## A screen of indium vacancies by defect formation energy

The question here is which of 11 indium vacancies reaches a defect formation energy of 3.532 eV, give or take 0.100 eV. We calculated the defect formation energy one candidate at a time, using PET-OMat-S in UPET.

We start from the outward shifts of the neighbours of the candidates, which were calculated before:

```
candidate	crystal structure	defect	mean outward shift of neighbours (Å)
Ga3In2Sb5	R3m	In vacancy (site 1 of 2), cell of 29 atoms	-0.42
AlGaInN3	P3m1	In vacancy (site 2 of 2), cell of 35 atoms	0.08
AlGaIn3Sb5	R3m	In vacancy (site 1 of 3), cell of 39 atoms	-0.41
InP3	R-3m	In vacancy, cell of 31 atoms	0.05
Zr2InC	P6_3/mmc	In vacancy, cell of 31 atoms	0.00
Ga2In2AsP3	R3m	In vacancy (next to 4 P), cell of 31 atoms	-0.20
In3AsP2	Pmm2	In vacancy (site 1 of 4), cell of 23 atoms	-0.19
GaInCu2O4	P-3m1	In vacancy, cell of 31 atoms	0.12
GaIn3O6	R3	In vacancy (site 1 of 3), cell of 39 atoms	0.17
GaInAsP	P3m1	In vacancy (next to 4 As), cell of 35 atoms	-0.40
Y3InN4	R-3m	In vacancy, +1.2% biaxial strain in the (0001) plane, cell of 31 atoms	0.12
```

To pick candidates, we used a trend from earlier results for indium vacancies. There, a larger outward shift of the neighbours mostly comes with a higher defect formation energy.

The first candidate is the In vacancy in GaInCu2O4, and its defect formation energy comes out as 5.456 eV. The value is above the target, so we picked the In vacancy in In3AsP2, which has a smaller outward shift of the neighbours (-0.19 Å). Its result is 3.742 eV. The linear estimate from the last two results is an outward shift of the neighbours of about -0.23 Å. We chose the In vacancy in Ga2In2AsP3, the nearest of those left at -0.20 Å, and got 3.576 eV. So this is the crystal we were looking for.